Problem: find the biaxial strain in the (001) plane for which the density of HfGeO4 (I4_1/a) is 8.143 g/cm³, within 0.020 g/cm³. Method: calculations with SevenNet-l3i5, carried out in SevenNet. Calculations can only be carried out at the following settings: -1.2, 0, +1.2 and +2.4 %.

The search begins with a run at 0 %, which gives 8.252 g/cm³. It is known that stretching a crystal usually lowers its density. Since the value so far is too high, this points the search toward +2.4 %, and that setting gives 8.040 g/cm³. A straight line through the last two runs reaches the target at about +1.2 %. The nearest available setting is +1.2 %, which gives 8.146 g/cm³. No more runs are needed, since this result is within the tolerance of the target.